Determination of the biaxial strain in the (0001) plane at which Zr3Ti2Pb5O15 (R3m) attains a specified strain normal to the plane

The aim is a strain normal to the plane of 0.76 % (tolerance 0.20 %) for Zr3Ti2Pb5O15 (R3m), to be reached by adjusting the biaxial strain in the (0001) plane. All runs are carried out with VASP at the PBE level. Runs are limited to the following settings: -2.4, -1.2, +1.2 and +2.4 %.

A first calculation is made at -2.4 %, with the result 1.74 %. Because a crystal that is stretched in a plane usually gets thinner across it, a value that is too high indicates on which side the search should continue. Accordingly, +1.2 % is tried next, and -0.77 % is obtained.

The last two runs, joined by a straight line, put the target at roughly -1.0 %. The run is made at -1.2 %, the nearest available setting, and gives 0.83 %. Agreement with the target within the tolerance is reached, and the search is closed, three runs having been made.

The following table lists every run mentioned in the preceding text, in the sequence in which the runs were made.

| strain (%) | normal strain (%) |
|---|---|
| -2.4 | 1.74 |
| 1.2 | -0.77 |
| -1.2 | 0.83 |